**Setting share of Pb replaced by Cd so that PbSe (rock salt) has the wanted lattice parameter a**

This search concerns PbSe (rock salt): which share of Pb replaced by Cd gives a lattice parameter a of 5.81 Å, within 0.02 Å? Each run is an r2SCAN calculation in VASP 6.6.1. We can only run the calculations at 0, 25, 50, 75 and 100 %.

The first run, at 100 %, gives 5.69 Å.

The value from the first run, made at the extreme setting, is too low. With only one direction left, we take 50 % next. The result is 5.95 Å.

Following a straight line through the two latest results, the target should lie near 77 %. The run at 75 %, the nearest setting, gives 5.82 Å.

That result is close enough to the target of 5.81 Å, and we stop after three runs.